### Screening crystals of space group P-4m2 for a specified effective hole mass

Of 8 crystals of space group P-4m2, which reaches an effective hole mass of 0.23 mₑ, within 0.04 mₑ? Calculations with SCAN in VASP 6.6.1 answer this, one candidate at a time. For each candidate, the band gap from earlier calculations is:

```json
[
  {"candidate": "ScInN2", "band gap (eV)": 1.562},
  {"candidate": "ZnBeS2", "band gap (eV)": 3.504},
  {"candidate": "NaMgCuTe2", "band gap (eV)": 1.434},
  {"candidate": "AlIn5P6", "band gap (eV)": 1.326},
  {"candidate": "NaCdCuTe2", "band gap (eV)": 0.556},
  {"candidate": "HfSnO4", "band gap (eV)": 2.578},
  {"candidate": "Al3InSb4", "band gap (eV)": 1.122},
  {"candidate": "AlInAs2", "band gap (eV)": 1.079}
]
```

Among crystals of space group P-4m2, those with a larger band gap have mostly had a larger effective hole mass in earlier results, and the search uses this.

Al3InSb4 is calculated first and gives 0.16 mₑ.

The result lies below the target, so NaMgCuTe2 is tried next, as its band gap is larger (1.434 eV). It gives 0.44 mₑ.

Too high. Next is a crystal with a smaller band gap: AlIn5P6, at 1.326 eV. It gives 0.21 mₑ.

This meets the target within the tolerance, so the search ends here with this crystal.